Using VASP with PBEsol, we calculate the ionisation energy of 12 films that contain aluminium one by one until one comes to 3.907 eV, within 0.060 eV. Known values of the band gap, from earlier calculations, are as follows:

\begin{tabular}{lrrr}
\hline
candidate & crystal structure & film & band gap (eV) \\
\hline
AlGaAsP(11-20) & P3m1 & 3.9 Å & 1.9 \\
AlGaInAs3(11-20) & P3m1 & 4.1 Å & 1.6 \\
Sc2AlGaN4(110) & P4/mmm & 10.8 Å & 0.4 \\
AlInSbAs(11-20) & R3m & 8.6 Å & 0.9 \\
Sc2AlIn2N5(010) & Imm2 & 4.5 Å & 1.0 \\
AlB3PN3(010) & Cm & 7.0 Å & 0.9 \\
Sr3AlN3(0001) & P6\_3/m & 10.7 Å & 0.6 \\
GaAlN2(110) & P4/mmm & 4.1 Å & 1.1 \\
Al2Ga2InSb5(11-20) & R3m & 4.4 Å & 1.1 \\
Al2In2As3P(010) & Cm & 6.2 Å & 0.4 \\
Sc2AlN3(10-10) & P-3m1 & 8.0 Å & 0.8 \\
AlGa2SbAs2(11-20) & P3m1 & 8.3 Å & 0.8 \\
\hline
\end{tabular}

Candidates are chosen using a trend seen in earlier results for films that contain aluminium. Those with a larger band gap mostly show a higher ionisation energy. The first candidate is GaAlN2(110), and its ionisation energy comes out as 4.477 eV. The result exceeds the target. We move to a smaller band gap and take Sc2AlN3(10-10) (0.8 eV), which yields 3.928 eV. That meets the target of 3.907 eV within the tolerance. The search ends here, after two runs.